This record follows a search through 8 crystals of space group P4/nmm for a Fermi velocity of 3.05 ×10⁵ m/s, within 0.08 ×10⁵ m/s. Each candidate is calculated in turn with PBE+D3(BJ), using VASP 6.6.1.

The table below lists the mean nearest-neighbour distance of each candidate, taken from earlier calculations.

| candidate | mean nearest-neighbour distance (Å) |
|---|---|
| NiSe | 2.3565 |
| InSb | 3.0236 |
| CuS | 2.2927 |
| CoSe | 2.3024 |
| InP | 2.6822 |
| FeTe | 2.5581 |
| NiS | 2.2024 |
| InAs | 2.8019 |

In earlier results for crystals of space group P4/nmm, the Fermi velocity was mostly higher when the mean nearest-neighbour distance was larger. The next candidate is chosen with this in mind.

1. For the first candidate, FeTe, the Fermi velocity comes out as 3.27 ×10⁵ m/s.
2. The value is too high, which points to a smaller mean nearest-neighbour distance. The next choice, NiSe at 2.3565 Å, yields 3.20 ×10⁵ m/s.
3. The result lies above the target, so the search moves to a smaller mean nearest-neighbour distance. CoSe, at 2.3024 Å, gives 2.29 ×10⁵ m/s.

The search ends here without a match. Judging by the results so far and the rule that guided the search, the crystal we are looking for should have a mean nearest-neighbour distance between 2.3024 Å and 2.3565 Å, but none of the candidates not yet computed falls in that range. The closest result came from NiSe, at 3.20 ×10⁵ m/s.